The task was to find, among 12 crystals that contain selenium, one whose minimum direct gap was 1.216 eV within 0.050 eV. Candidates were calculated one at a time with PBE+D3(BJ) in CP2K. All structures had first been relaxed with PBE.

For guidance, the mean atomic mass was already available for every candidate, as listed.

| candidate | structure | mean atomic mass (u) |
|---|---|---|
| Ag3AsSe3 | R3c | 91 |
| Na2LiGa3Se3S3 | P31m | 50 |
| Mg4CdSe5 | I-4m2 | 60 |
| GaIn2BiSe6 | R3 | 98 |
| Sr3SiSe | P3m1 | 74 |
| Mg6ZnSnSe8 | C2/m | 60 |
| Bi2Se3 | Pnma | 131 |
| Zn3SeS2 | P3m1 | 57 |
| Mg3SeS2 | P3m1 | 36 |
| Zn2CdSe3 | P3m1 | 80 |
| Ga2Tl2SeS3 | Pm | 90 |
| Zn6SeS5 | P3m1 | 53 |

Earlier results for crystals that contain selenium showed that those with a higher mean atomic mass mostly had a smaller minimum direct gap, and this guided the choice. The minimum direct gap of Sr3SiSe, the first candidate, was 0.630 eV. The result was below the target, so Na2LiGa3Se3S3 came next, at a lower mean atomic mass of 50 u. It gave 1.251 eV. That matched the target of 1.216 eV, so the search stopped after two runs.